This entry determines, by calculations with PBE in VASP 6.6.1, the pressure that brings the band gap of SrZrAl2O6 (R32) to 3.522 eV within 0.004 eV. Results can be obtained at 0, 3, 6 and 12 GPa and at no other setting.

Starting at 0 GPa, one obtains 3.491 eV.

The search began at the end of the range. That first value was too low. So the remaining settings all lie on one side. Next comes 3 GPa, which gives 3.521 eV. The result meets the target within the tolerance, and the search stops here, after two runs.